This section describes a search among 11 crystals that contain molybdenum for a volume per atom of 23.64 Å³, with a tolerance of 0.50 Å³. Calculations are performed with optPBE-vdW in VASP 6.6.1, one candidate at a time. The candidates are listed below together with their mean atomic mass, which is known beforehand.

| candidate | structure | mean atomic mass (u) |
|---|---|---|
| ZrW2MoN2 | Amm2 | 97 |
| TiMo2Se4S2 | P-3m1 | 69 |
| HfMoTe2S2 | P-6m2 | 99 |
| VMoGe4 | Cmme | 73 |
| MoB | I4_1/amd | 53 |
| TiMoN2 | R-3m | 43 |
| MoGe2 | I4/mmm | 80 |
| ZrMoTe2S2 | P-6m2 | 84 |
| VMoGe4 | Cmmm | 73 |
| MoSe2 | R3m | 85 |
| TiMoTe2S2 | P-6m2 | 77 |

Earlier results for crystals that contain molybdenum show that those with a higher mean atomic mass mostly have a larger volume per atom. This is used to guide the choice of candidates. The search starts with MoGe2, which gives 15.60 Å³. A higher mean atomic mass is sought in the next candidate because the last result lies below the target. This leads to HfMoTe2S2, with 99 u, which gives 23.36 Å³. The target is thereby met within the tolerance, and this crystal is taken as the one looked for.